# Searching films that contain caesium for a chosen ionisation energy

To find an ionisation energy of 0.87 eV, within 0.20 eV, among 11 films that contain caesium, we evaluate the candidates one at a time with PBE in SIESTA 5.4.2.

Earlier calculations supply the band gap for all candidates, and the table below lists them.

| candidate | crystal structure | film | band gap (eV) |
|---|---|---|---|
| Cs6InAs3(010) | P2_1/m | 6.5 Å | 0.6 |
| Cs2SiF6(110) | Fm-3m | 9.4 Å | 6.8 |
| Cs4PBr(11-20) | R-3m | 9.4 Å | 0.3 |
| CsAuBr3(100) | I4/mmm | 11.9 Å | 0.8 |
| Cs2SnI4Br2(110) | Imm2 | 13.7 Å | 0.7 |
| CsNaCl2(11-20) | R-3m | 4.4 Å | 5.0 |
| CsRbO(11-20) | – | 8 Å, Rb at the surface | 0.7 |
| Cs2PbCl6(110) | Fm-3m | 3.8 Å | 1.7 |
| Cs2O(11-20) | – | 8 Å, Cs at the surface | 0.9 |
| CsRbLu2Se4(010) | C2/m | 10.4 Å | 1.8 |
| CsI(001) | rock salt | 7.8 Å | 4.3 |

The choice follows a trend from earlier results for films that contain caesium: those with a larger band gap mostly have a higher ionisation energy.

We begin with Cs2SnI4Br2(110) and obtain 5.66 eV.

That is too high, so the next candidate has a smaller band gap: Cs4PBr(11-20), at 0.3 eV. It gives 0.88 eV.

This crystal is the one the search looks for, so the search ends.